## GePb (zinc blende): thickness of a film with (110) faces required for a target surface energy

The thickness of a film with (110) faces is sought at which GePb (zinc blende) has a surface energy of 0.481 J/m², within 0.004 J/m², using calculations with PBE in VASP. Calculations are available only at 4.6, 6.8, 9.1 and 11.4 Å.

The initial run at 11.4 Å yields 0.491 J/m². The first run, at the extreme end of the available settings, gives a value above the target, so only the settings on one side remain. The next is 9.1 Å, which gives 0.481 J/m². The result meets the target of 0.481 J/m² within the tolerance, so the search stops here.